The exercise asked which of 10 single layers that contain bromine had a band gap of 4.478 eV, within 0.100 eV. The band gap was calculated with PBE in VASP, one candidate at a time.

The table below lists the mean nearest-neighbour distance of each candidate, taken from earlier calculations.

| candidate | mean nearest-neighbour distance (Å) |
|---|---|
| NiBr2 | 2.55 |
| ZrTiBi2Br2 | 2.79 |
| ZnCdBr4 | 2.69 |
| W3MoP4Br4 | 2.51 |
| TiBrN | 2.21 |
| VIBrO | 2.15 |
| BiSbBr6 | 2.85 |
| MoPBr | 2.52 |
| CdBr2 | 2.82 |
| KBr | 3.29 |

Earlier data on single layers that contain bromine showed a larger mean nearest-neighbour distance mostly paired with a larger band gap. The next candidate was chosen with this in mind.

Starting with TiBrN, we found a band gap of 0.591 eV. Since the value was below the target, the search moved to a larger mean nearest-neighbour distance with BiSbBr6, at 2.85 Å, which gave 2.554 eV. The last value fell short of the target, so KBr, with its larger mean nearest-neighbour distance of 3.29 Å, was calculated next, giving 4.428 eV. The result was within the tolerance of the target, which identified this crystal as the one sought.